### Setting the volume per atom of NbWSi2Ge2 (C2/m) by varying the biaxial strain in the (001) plane

Using PBEsol in GPAW 26.7.0, we search for the biaxial strain in the (001) plane at which the volume per atom of NbWSi2Ge2 (C2/m) equals 14.98 Å³, give or take 0.03 Å³. Calculations are available only at -1.6, -0.8, 0, +0.8 and +1.6 %, so the answer has to be one of these settings.

A first calculation at +0.8 % yields 14.81 Å³.

The value so far is too low. Since stretching a crystal usually gives it more volume, the next setting to try is +1.6 %, which gives 14.98 Å³. This is within the tolerance, so the search ends here.